Required biaxial strain in the (001) plane for a target volume per atom in CdTe (zinc blende)

We need the biaxial strain in the (001) plane that brings the volume per atom of CdTe (zinc blende) to 34.7 Å³, within 0.1 Å³. Runs are made with PBEsol in ABINIT. Results can be obtained only for -2.4, -1.2, 0, +1.2 and +2.4 %.

The first run is at +1.2 %. It gives 34.5 Å³.

It is known that stretching a crystal usually gives it more volume. The value is too low, so +2.4 % is the next setting. It gives 34.7 Å³. This is within the tolerance. The search ends after two runs.